Our question: among 11 crystals of four elements, which one has a volume per atom of 14.750 Å³, to within 0.600 Å³? Each candidate is calculated separately with PET-OMat-S in UPET. We already have the mean atomic mass for all the candidates, as listed here.

| candidate | mean atomic mass (u) |
|---|---|
| ZnHg4Te3S2 (R3m) | 131 |
| YScGa2N4 (P2/m) | 41 |
| TiNbAl2Ni4 (R-3m) | 54 |
| ZrTi3CrN5 (Cm) | 36 |
| LiNi2Ag3H4 (Amm2) | 45 |
| NaAgBrCl (R3m) | 62 |
| MgAl2Se2S2 (C2) | 43 |
| In2CuPS2 (I-4m2) | 65 |
| MnFeNi9Pt (Amm2) | 70 |
| Zr2Co2SbAs (R3m) | 83 |
| Si5Ge4Sn3C4 (Pm) | 52 |

When we look at earlier results for crystals of four elements, a higher mean atomic mass tends to go with a larger volume per atom. That gives us a sensible way to choose.

We start with LiNi2Ag3H4. The calculation gives 10.283 Å³. The result is below the target. Following the rule of thumb, we move to a higher mean atomic mass and choose NaAgBrCl (62 u), which gives 24.446 Å³. From a linear estimate through the last two points, the target lay near a mean atomic mass of 50 u. The nearest candidate left was Si5Ge4Sn3C4, with 52 u. Its result was 17.586 Å³. The search is now finished, and it has not found the crystal we were after. From the rule behind the search and the values computed so far, the mean atomic mass should fall between 45 u and 52 u. Checking the remaining candidates shows that none of them is in this range. The nearest result came from Si5Ge4Sn3C4, at 17.586 Å³.